Biaxial strain in the (10-10) plane as a means to set the in-plane stress of CoPd (R-3m)

The target is an in-plane stress of 2.0 GPa ± 0.4 GPa for CoPd (R-3m). The required biaxial strain in the (10-10) plane is found from EAM runs in LAMMPS. The accessible settings are restricted to -1.5, -0.75, +0.75 and +1.5 %.

The run at −1.5 % returns −4.3 GPa.

Because more stretching needs more tensile stress, a value that is too low points to +0.75 %. It gives 2.0 GPa.

This meets the target of 2.0 GPa within tolerance, ending the search after two runs.